## ReMoSe3S (P3m1): finding the pressure that gives the wanted density

The task is to find the pressure that brings the density of ReMoSe3S (P3m1) to 8.286 g/cm³, within 0.030 g/cm³. Calculations with LDA in SIESTA answer it. At present the workflow accepts just the settings 0, 1, 2 and 4 GPa.

We begin with a run at 2 GPa, which gives 8.402 g/cm³. The last run leaves the value too high. It is known that pressure raises the density. Accordingly, the next run takes 0 GPa, giving 8.114 g/cm³.

A straight line through the last two runs reaches the target at about 1.2 GPa. The nearest available setting is 1 GPa, and it gives 8.270 g/cm³. That meets the tolerance, and the search for 8.286 g/cm³ ends here.